At what pressure does the minimum direct gap of Zn8SeS7 (P3m1) come to 3.40 eV, within 0.04 eV? The runs below, done with HSE06@PBE in GPAW 26.7.0, answer this. These values were computed on structures that had already been relaxed with PBEsol. I should say that runs are possible at 0, 5, 10, 15 and 20 GPa and at nothing in between.

The first setting tried was 0 GPa, and it gave 2.73 eV. The first run was at one end of the available settings, and its result came out too low. That leaves only the settings on one side, so the next run used 10 GPa, which gives 3.21 eV. A straight line through the last two runs reaches the target at about 14.0 GPa. The nearest setting available is 15 GPa, which gave 3.40 eV. This result is close enough to 3.40 eV, so no further runs are needed. The search took three runs in total.